Among 16 crystals of two elements, one with a density of 2.4 g/cm³ ± 0.2 g/cm³ is sought. Each candidate is calculated in turn, using r2SCANh in the unnamed code. Candidates, with mean atomic mass as already known:

| candidate | mean atomic mass (u) |
|---|---|
| NaI (rock salt) | 75 |
| WSe2 (P6_3/mmc) | 114 |
| KCl (rock salt) | 37 |
| ZnS (zinc blende) | 49 |
| KBr (rock salt) | 60 |
| SrCl2 (fluorite) | 53 |
| PtS2 (CdI2 type) | 86 |
| KBr (zinc blende) | 60 |
| CdTe (zinc blende) | 120 |
| CsCl (CsCl type) | 84 |
| NaCl (CsCl type) | 29 |
| RbBr (zinc blende) | 83 |
| BaS (CsCl type) | 85 |
| RbBr (rock salt) | 83 |
| Na2S (antifluorite) | 26 |
| AgBr (rock salt) | 94 |

Guide for the choice: in earlier results on crystals of two elements, those with a higher mean atomic mass mostly had a higher density.

First candidate: Na2S. Its density is 1.9 g/cm³. That is too low. Next comes a crystal with a higher mean atomic mass: NaCl, at 29 u. It gives 2.3 g/cm³. This crystal is the one sought. Search complete.